Calculations with MACE-MPA-0 in MACE 0.3.16 are used to find out at which strain along [110] under uniaxial stress the volume per atom of YVO4 (I4_1/amd) equals 13.946 Å³, within 0.006 Å³. Only the following settings are available for runs: -1.5, 0, +1.5 and +3 %.

At +1.5 %, the starting point, the result is 13.989 Å³. Here stretching a crystal usually gives it more volume. With the value so far too high, that places the next run at 0 %, and the result there is 13.946 Å³. The value falls within the tolerance, so no further runs are needed. In all, the search took two runs.